### Biaxial strain in the (001) plane as a means of setting the volume per atom of SiGeO4 (Cmmm)

The aim is to identify the biaxial strain in the (001) plane for which SiGeO4 (Cmmm) exhibits a volume per atom of 9.034 Å³ within 0.020 Å³. The calculations employ SevenNet-l3i5+D3(BJ) as implemented in SevenNet 0.13.0. The set of settings at which runs were possible comprises 0, +1, +2 and +3 % and no others.

The first run, at 0 %, gives 8.636 Å³. The value obtained so far is too low. Since stretching a crystal usually gives it more volume, the next run used +2 %, which gave 8.892 Å³.

A linear estimate based on the last two runs places the target near +3.1 %. The closest available setting is +3 %, which yields 9.027 Å³. This value lies within the tolerance, and the search therefore ends after three runs.